The question considered here is which pressure gives AlPO4 (P3_121) a minimum direct gap of 6.385 eV, to within 0.030 eV. It is answered with PBE calculations carried out in Quantum ESPRESSO 7.5. The structures used here are those obtained from a previous relaxation with PBEsol. The set of settings at which calculations were possible is limited to 0, 5, 10 and 15 GPa.

The first calculation, at 0 GPa, gives 5.767 eV. A value that is too low at an extreme setting leaves only one direction open. Accordingly, 10 GPa was examined next, and it gave 6.262 eV. The value approached the target without reaching it, so the setting is taken further, to 15 GPa, where the result is 6.399 eV. This lies within the tolerance around the target of 6.385 eV, and the search ends after three runs.